## Effective hole mass across sheets that contain gallium: search for a target value

The task was to identify, among 11 sheets that contain gallium, a crystal with an effective hole mass of 0.396 mₑ ± 0.008 mₑ. I calculated candidates one by one using PBEsol in VASP.

Earlier calculations provide the minimum direct gap for all candidates. I list them here.

```
candidate	minimum direct gap (eV)
Ga2Sb2Te2SeS3	0.688
Ga3P3H2	1.333
GaSBr	1.524
GaIn2Sb3Se9	0.918
GaSnSbS4	0.812
GaBCO	1.344
Ga3As3H2	0.733
AlGaO3	2.254
AlGaTl2Te2Se2	0.764
AlGaIn2Te2Se2	1.175
AlGaAu2Te2Se2	0.592
```

Earlier results for sheets that contain gallium link the two properties: a larger minimum direct gap mostly means a larger effective hole mass. I pick the candidate accordingly. Starting candidate: Ga3P3H2, result 0.221 mₑ. To bring the value up, I picked GaBCO, with a larger minimum direct gap (1.344 eV), and got 0.391 mₑ. That matches the target of 0.396 mₑ within the tolerance, so this is the crystal I was after.